A target maximum gap near the Fermi level among point defects in crystals that contain germanium

The aim is to find, among 12 point defects in crystals that contain germanium, one with a maximum gap near the Fermi level of 0.77 eV, within a tolerance of 0.10 eV. The calculations use PBE in GPAW and are done one candidate at a time. We already have the distance to the site's neighbours of every candidate from earlier calculations. These values are:

| candidate | crystal structure | defect | mean distance to neighbours (Å) |
|---|---|---|---|
| GeSnO4 | I4_1md | 16.7% Sb | 2.033 |
| Si4GeC5 | P3m1 | Ga-doped, cell of 40 atoms | 2.020 |
| Ge2PBr | – | 25% Te, sheet | 2.671 |
| SiGe | R3m | Pb-doped, cell of 42 atoms | 2.636 |
| GeO2 | P4_12_12 | B-doped, cell of 24 atoms | 1.472 |
| Ge4Se3S | – | As-doped, sheet, cell of 32 atoms | 2.569 |
| Ge2AsP | – | 11.1% Si, sheet | 2.399 |
| Si3Ge3N8 | Imm2 | O-doped, cell of 28 atoms | 2.044 |
| Si7Ge | Pm | As-doped, cell of 32 atoms | 2.453 |
| Si2GeC3 | P3m1 | 25% Al | 2.011 |
| Si5Ge3 | Cm | Al-doped, cell of 32 atoms | 2.451 |
| TiSi2GeN4O2 | P1 | 16.7% Cl | 2.299 |

We rely on a trend seen in earlier results for point defects in crystals that contain germanium. Those with a larger distance to the site's neighbours mostly have a smaller maximum gap near the Fermi level.

The first candidate is Al-doped Si5Ge3, whose maximum gap near the Fermi level comes out at 0.53 eV. Since the value falls short of the target, TiSi2GeN4O2 with 16.7% Cl was taken next because of its smaller distance to the site's neighbours of 2.299 Å. The result is 2.90 eV. The value is too high, which points to a larger distance to the site's neighbours. The next choice, Ge2AsP with 11.1% Si at 2.399 Å, yields 0.88 eV. The search ends here without a match. Judging by the results so far and the rule that guided the search, the crystal we are looking for should have a distance to the site's neighbours between 2.399 Å and 2.451 Å, but none of the candidates not yet computed falls in that range. The closest result came from Ge2AsP with 11.1% Si, at 0.88 eV.